**Search over the pressure for a desired minimum direct gap of AlAs (zinc blende)**

This search looks for the pressure that brings the minimum direct gap of AlAs (zinc blende) to 1.990 eV, with a tolerance of 0.010 eV, using PBEsol calculations run in GPAW. Only the settings 0, 0.5, 1, 1.5 and 2 GPa were available for the runs.

Starting at 0.5 GPa, we obtain 1.936 eV. Because the value lies below the target and the direction is not yet known, we add a run at 1.5 GPa. It yields 2.038 eV. Based on a linear estimate through the last two runs, the target should lie at about 1.03 GPa. At 1 GPa, the nearest available setting, the result is 1.987 eV. The search is therefore complete after three runs.